Matching a target volume per atom within crystals of four elements

Which of 16 crystals of four elements has a volume per atom of 11.3 Å³, within 0.4 Å³? We calculate the volume per atom one candidate at a time with PBE+D3(BJ) in GPAW.

Below, we list the mean atomic mass of each candidate, available before the search.

| candidate | structure | mean atomic mass (u) |
|---|---|---|
| ZrSnAs2I2 | P2/m | 102.3 |
| TaNbV2Se10 | Cm | 83.2 |
| Ti2TeSe2S | Cm | 68.9 |
| Zr2Sn3Se5S5 | P3m1 | 72.9 |
| TiAl2PbO6 | P-3m1 | 40.5 |
| ZrWSeS3 | P3m1 | 75.0 |
| ZrHf3Se5S3 | P3m1 | 93.1 |
| Sb2IBrO2 | P4mm | 80.4 |
| Nb2WMoS8 | P3m1 | 60.2 |
| WMoSeS3 | P3m1 | 75.8 |
| VSn4SeS9 | P3m1 | 59.6 |
| TaNbSe2S2 | P-6m2 | 82.7 |
| Ta2InBiSe8 | P2 | 109.8 |
| ZnCdAsCl | R3m | 72.0 |
| VBiAs2Cl2 | Pm | 80.1 |
| ZrHfN2Cl2 | C2/m | 61.4 |

The search relies on earlier results for crystals of four elements, in which a higher mean atomic mass mostly comes with a larger volume per atom.

Our first calculation, for ZrHf3Se5S3, yields a volume per atom of 23.2 Å³.

The result is too high, so we move to a crystal with a lower mean atomic mass: TiAl2PbO6, with 40.5 u. It gives 11.4 Å³.

This crystal is the one the search looks for, so it ends here.